The task: among 17 crystals that contain germanium, find a crystal with a maximum zone-centre phonon frequency without LO shift of 148.55 cm⁻¹, within 10.00 cm⁻¹. CP2K with rev-vdW-DF2 calculates one candidate after another.

The table below lists the volume per atom of every candidate, taken from earlier calculations.

| candidate | structure | volume per atom (Å³) |
|---|---|---|
| BaAlGe | P-6m2 | 28.628 |
| GeSb2Te2Se2 | R3m | 29.210 |
| ScGe2SbTe5 | R3m | 31.139 |
| Rb2Ge2I3Cl3 | Pmmm | 35.887 |
| TiGe | zinc blende | 24.911 |
| GePb | zinc blende | 33.863 |
| PtGe2 | fluorite | 19.043 |
| GeSnP2 | I-42d | 23.537 |
| TaGe2 | I4/mmm | 16.664 |
| CsGeCl3 | cubic perovskite | 29.677 |
| Ge3C | R3m | 18.107 |
| CsGeBr3 | cubic perovskite | 34.385 |
| SiGe | P3m1 | 22.021 |
| Sc4GeTe7 | P-3m1 | 29.779 |
| GePbP2 | I-42d | 24.546 |
| Ge2Sb2Te5 | P-3m1 | 31.171 |
| CoGe | P2_13 | 12.556 |

The choice follows a trend from earlier results for crystals that contain germanium: those with a larger volume per atom mostly have a lower maximum zone-centre phonon frequency without LO shift. For CoGe, the first candidate, the calculated maximum zone-centre phonon frequency without LO shift is 288.80 cm⁻¹. A larger volume per atom should bring the value down, so we try Ge3C (18.107 Å³) and find 585.11 cm⁻¹. Here the rule of thumb fails: Ge3C moves away from the target, which shows that the volume per atom is only part of the picture. A larger volume per atom should bring the value down, so we try Rb2Ge2I3Cl3 (35.887 Å³) and find 145.63 cm⁻¹. This crystal is therefore the one the search looks for.